Target: a band gap of 2.40 eV for Ca2TaBiO6 (I4/m), within 0.01 eV. The setting to vary is the pressure. All runs use optB88-vdW in VASP. The geometries were not relaxed in these runs. They had been relaxed with LDA before. The search is limited to 0, 2, 4 and 8 GPa. Runs cannot be made at any other setting.

The search starts at 0 GPa. The result is 2.48 eV.

Run one sat at the edge of the available settings. It came out too high. The remaining candidates all lie on one side. Next is 2 GPa. Its value is 2.44 eV.

The last two runs suggest, on a straight line, a setting of about 4.0 GPa. The nearest available one is 4 GPa. At 4 GPa, the value is 2.40 eV.

This is within the tolerance. The search ends.